Task: find the biaxial strain in the (001) plane at which TiN (rock salt) has an in-plane stress of 10.0 GPa, give or take 1.0 GPa. Each run uses PBEsol in VASP. Bear in mind that the runs are limited to -1.5, -0.75, +0.75 and +1.5 %.

We start at +0.75 %. The result is 5.0 GPa. The result so far is too low. Physics gives a guide here: more stretching needs more tensile stress. Following it, we choose +1.5 % and obtain 9.7 GPa. This meets the target of 10.0 GPa. We stop here.